Share of Hf replaced by Y as a route to a target lattice parameter b in HfO2 (Pca2_1)

Task: find the share of Hf replaced by Y that gives HfO2 (Pca2_1) a lattice parameter b of 5.1088 Å, within 0.0070 Å. The answer comes from MACE-MPA-0 calculations done in MACE 0.3.16. The search is limited to the settings 0, 6.25, 12.5 and 25 %, since runs are possible there and nowhere else.

Starting at 0 %, the calculation gives 5.0538 Å. The first result, from a setting at the edge of the range, falls short of the target. What is left lies on one side of that setting. The run with 6.25 % follows, and its result is 5.0797 Å. By a linear estimate from the last two runs, the target lies at about 13.3 %. The next run uses the nearest setting, 12.5 %, and gives 5.1114 Å. That meets the target within the tolerance, so the search finishes with three runs.